A crystal of the required effective electron mass among crystals of three elements

The exercise asked which of 11 crystals of three elements had an effective electron mass of 0.370 mₑ, within 0.010 mₑ. The effective electron mass was calculated with GLLB-SC in GPAW, one candidate at a time. Before these calculations, the crystal structures had been relaxed with r2SCAN.

From earlier calculations, the band gap was available for all candidates, as shown here.

```
candidate   structure  band gap (eV)
Si3Ge3N8         P31c           5.56
SrGa2Te4         Cccm           1.11
Na2Si2O5         Ccc2           8.76
HfPN3            Amm2           2.42
K2SnBr6         Fm-3m           2.69
Ga2HgSe4          I-4           1.84
SnSeS      I2_12_12_1           3.00
CdPbSe2          P3m1           2.05
Zr3Si3N8           C2           3.35
Ge2N2O         Cmc2_1           4.79
Ge2TeS             Cm           0.67
```

The choice was guided by earlier results for crystals of three elements: among them, a larger band gap mostly came with a larger effective electron mass. For the first candidate, SrGa2Te4, the calculation gave 0.254 mₑ. Since the value was below the target, the search moved to a larger band gap with K2SnBr6, at 2.69 eV, which gave 0.378 mₑ. This crystal met the target within the tolerance, and the search ended after two runs.